### Matching a target transverse strain in Ti3NiSi4 (Pm) through the strain along [001] under uniaxial stress

Here the goal is a transverse strain of −0.253 % for Ti3NiSi4 (Pm), within 0.050 %, and the setting to vary is strain along [001] under uniaxial stress. All runs use MACE-MPA-0 in MACE. Keep in mind that calculations could only be done for -1.5, -0.75, +0.75 and +1.5 %.

Starting at +1.5 %, the result is −0.464 %. So far the result is too low, and a crystal that is stretched in one direction usually shrinks across it. That points to +0.75 %, and running it gave −0.234 %. With that, the target is met within tolerance and no further runs are needed. To hit −0.253 % exactly, interpolation between runs suggests about +0.812 %.